For Bi2TeSe (P3m1), which biaxial strain in the (0001) plane gives a density of 8.124 g/cm³, within 0.008 g/cm³? We answer this with calculations in MACE, using MACE-MPA-0+D3(BJ). Only the settings 0, +0.75, +1.5 and +2.25 % are available for calculation.

The search starts at +1.5 %. The result there is 8.101 g/cm³. The value so far is too low. Since stretching a crystal usually lowers its density, the next setting to try is +0.75 %, which gives 8.143 g/cm³. Since +0.75 % and +1.5 % are adjacent settings whose results lie on opposite sides of 8.124 g/cm³, and neither is close enough, no setting satisfies the tolerance. The best available is +0.75 %, which gives 8.143 g/cm³. Linear interpolation suggests the target would lie at about +1.09 %.